Calculations with PBEsol in VASP are carried out at several values of the strain along [0001] under uniaxial stress until the volume per atom of LiC6 (P6/mmm) lies within 0.010 Å³ of 8.238 Å³. Calculations are available at the following settings only: -1.6, -0.8, 0, +0.8 and +1.6 %.

A first run at 0 % gives 8.395 Å³. It is known that stretching a crystal usually gives it more volume. With the current value too high, the appropriate next setting is therefore -0.8 %, giving 8.302 Å³. A straight line through the last two runs reaches the target at about -1.35 %. The nearest available setting, -1.6 %, gives 8.235 Å³. This falls within the tolerance of the target, so the search ends.